Which of 11 crystals of three elements has a band gap of 1.83 eV, within 0.10 eV? We calculate the band gap for one candidate at a time with WC in Elk 10.4.9. These calculations start from structures relaxed with PBEsol.

Below, the candidates are listed with their known mean atomic mass.

| candidate | mean atomic mass (u) |
|---|---|
| GaIn2P3 (P-3m1) | 65.38 |
| La3InN (Pm-3m) | 109.11 |
| Cs2TiCl6 (Fm-3m) | 58.49 |
| B2SbAs (R3m) | 54.58 |
| BaHgO2 (R-3m) | 92.48 |
| HfSnO4 (P-4m2) | 60.20 |
| HfMoN (P3m1) | 96.15 |
| LiAlO2 (R-3m) | 16.48 |
| W2MoSi6 (C222) | 70.24 |
| LaRu2Si2 (I4/mmm) | 79.44 |
| GaIn2N3 (P-3m1) | 56.90 |

Earlier results for crystals of three elements suggest a rule. Those with a higher mean atomic mass mostly show a smaller band gap, and this steers the choice. The search begins with LiAlO2, which gives 6.37 eV. We need a lower value and therefore a higher mean atomic mass. The next candidate, LaRu2Si2 (79.44 u), yields 0.00 eV. A straight line through the last two results puts the target at a mean atomic mass of about 61.35 u. Of those left, HfSnO4 comes nearest (60.20 u), and it gives 1.86 eV. This is the crystal the search was looking for.